The target is a volume per atom of 33.183 Å³ for HgZnTe2 (P-4m2), with a tolerance of 0.020 Å³. The setting to be varied is the strain along [001] under uniaxial stress. All runs use PBE in SIESTA. Calculations are available only at the following settings: -4.5, -3, -1.5 and 0 %.

At 0 %, the starting point, the value is 33.517 Å³. So far the result is too high. It is known that stretching a crystal usually gives it more volume. The search therefore moves to −3 %. The value there is 33.293 Å³. The last two runs define a straight line. It meets the target at roughly −4.5 %. The closest setting available is −4.5 %, with a result of 33.189 Å³. This is within the tolerance. No further run is needed.

The table gives every run from the steps above. Rows follow the order of calculation.

| strain (%) | volume per atom (Å³) |
|---|---|
| 0 | 33.517 |
| −3 | 33.293 |
| −4.5 | 33.189 |